Which of these 17 crystals that contain phosphorus comes to a Debye temperature of 304.62 K within 8.00 K? Candidates are taken one at a time, with PET-OMAD-S calculations in UPET.

The mean atomic mass of every candidate is already known and is listed below.

```json
[
  {"candidate": "In8SbAs4P3", "structure": "R3m", "mean atomic mass (u)": 89.56},
  {"candidate": "AlGa3P4", "structure": "P-43m", "mean atomic mass (u)": 45.01},
  {"candidate": "CaPd2P2", "structure": "I4/mmm", "mean atomic mass (u)": 62.97},
  {"candidate": "Al4As3P", "structure": "I-42m", "mean atomic mass (u)": 45.46},
  {"candidate": "Al2PN", "structure": "R-3m", "mean atomic mass (u)": 24.74},
  {"candidate": "Al2Ga4As3P2N", "structure": "C2", "mean atomic mass (u)": 52.80},
  {"candidate": "InBAsP", "structure": "Pmm2", "mean atomic mass (u)": 57.88},
  {"candidate": "La2PS", "structure": "P4/mmm", "mean atomic mass (u)": 85.21},
  {"candidate": "Ga4SbPN2", "structure": "I-42m", "mean atomic mass (u)": 57.45},
  {"candidate": "Nb2Cd3SbP3", "structure": "R3m", "mean atomic mass (u)": 81.97},
  {"candidate": "Ga3In3SbAs2P3", "structure": "Cm", "mean atomic mass (u)": 76.51},
  {"candidate": "Al4Sb3P", "structure": "Pmm2", "mean atomic mass (u)": 63.02},
  {"candidate": "CsSnP", "structure": "P6_3mc", "mean atomic mass (u)": 94.20},
  {"candidate": "InBSbP", "structure": "R3m", "mean atomic mass (u)": 69.59},
  {"candidate": "Al2InAsP2", "structure": "I-4m2", "mean atomic mass (u)": 50.94},
  {"candidate": "InP", "structure": "rock salt", "mean atomic mass (u)": 72.90},
  {"candidate": "Ga7Sb3As3P", "structure": "P1", "mean atomic mass (u)": 79.22}
]
```

For crystals that contain phosphorus, earlier data show a lower Debye temperature mostly accompanying a higher mean atomic mass. That trend informs which candidate comes next. First up is CsSnP, which gives 194.81 K. Too low. Moving to a lower mean atomic mass, we try InBSbP (69.59 u), which gives 334.87 K. A straight line through the last two results puts the target at a mean atomic mass of about 74.91 u. Of those left, Ga3In3SbAs2P3 (76.51 u) is nearest, and it gives 268.06 K. By a linear estimate the target sits at a mean atomic mass of about 72.72 u, so the next candidate is InP, with 72.90 u, the nearest of those left. Result: 307.13 K. This crystal is the one sought, and the search ends.